Which of 12 crystals of space group I-4m2 that contain silicon has a shear modulus of 51 GPa, within 2 GPa? Candidates are run in turn with MACE-MPA-0 in MACE.

The candidates and their mean nearest-neighbour distances, as obtained in earlier calculations, are listed here.

```
candidate   mean nearest-neighbour distance (Å)
LaTaSi2O8                                1.7571
NiPtSi                                   2.3959
HfSi2PbO8                                1.7420
ZrHfSi2S8                                2.2128
ThGaSi                                   2.6674
ZrCoMoSi2                                2.4781
YTaSi2O8                                 1.7364
LaTaSiGeO8                               1.8068
Si5GeC4                                  1.9507
ScTaSi2O8                                1.7180
LuTaSi2O8                                1.7263
TiSiO4                                   1.8158
```

For crystals of space group I-4m2 that contain silicon, earlier results link a larger mean nearest-neighbour distance to a mostly lower shear modulus. The next candidate is chosen on that basis.

The first candidate is LaTaSi2O8. Its shear modulus comes out as 69 GPa.

This is too high, so a crystal with a larger mean nearest-neighbour distance is next: Si5GeC4, with 1.9507 Å. It gives 87 GPa.

The result for Si5GeC4 moved away from the target, against the rule of thumb. Mean nearest-neighbour distance is therefore not the only factor. The search continues. Since the result is above target, ZrCoMoSi2 is chosen for its larger mean nearest-neighbour distance of 2.4781 Å. It gives 45 GPa.

A straight line through the two latest points meets the target near a mean nearest-neighbour distance of 2.4028 Å, so NiPtSi (2.3959 Å) is chosen. Result: 51 GPa.

This is the crystal that was looked for, and the search ends.